# Selecting among crystals that contain arsenic by volume per atom

Goal: a volume per atom of 21.47 Å³, within 0.50 Å³, among 9 crystals that contain arsenic. Candidates are run singly with CHGNet 0.3.0 in the chgnet package.

Candidates and their mean atomic mass, known beforehand:

| candidate | structure | mean atomic mass (u) |
|---|---|---|
| AlAs | zinc blende | 51.0 |
| Ga4As3P | Pmm2 | 66.8 |
| CaCd2As2 | P-3m1 | 82.9 |
| BaCd2As2 | P-3m1 | 102.4 |
| Ga2AsP | P-4m2 | 61.3 |
| B2AsP | P-4m2 | 31.9 |
| Cu2As2O7 | C2/m | 35.4 |
| AlGa2AsP2 | I-4m2 | 50.5 |
| GaAlAs2 | P3m1 | 61.6 |

Earlier results for crystals that contain arsenic mostly pair a higher mean atomic mass with a larger volume per atom. The next candidate is chosen on that basis.

1. Candidate one, Ga2AsP, yields 22.09 Å³.
2. The result is above target. Next is AlAs, with a lower mean atomic mass of 51.0 u, giving 23.56 Å³.
3. AlAs shifted the value the wrong way. Mean atomic mass does not account for everything here. To bring the value down, Cu2As2O7 (mean atomic mass 35.4 u, so lower) is tried: 13.24 Å³.
4. Linear estimate: mean atomic mass near 47.8 u. The nearest remaining candidate, AlGa2AsP2 at 50.5 u, gives 21.69 Å³.

The target is met within the tolerance, and this crystal ends the search.